At what biaxial strain in the (0001) plane does the volume per atom of NbWSiC (R3m) come to 13.63 Å³, within 0.02 Å³? I answered this with MACE-MPA-0 calculations in MACE. It should be said that runs could only be carried out at 0, +1.2, +2.4 and +3.6 %, and no intermediate settings were considered.

At 0 %, the first calculation gives 13.40 Å³.

It is known that stretching a crystal usually gives it more volume. As the result up to this point was too low, this pointed towards +2.4 %, which gave 13.64 Å³.

This is close enough to 13.63 Å³ to meet the tolerance, and so the search ended.

If the runs are interpolated, a value of exactly 13.63 Å³ would occur at roughly +2.30 %.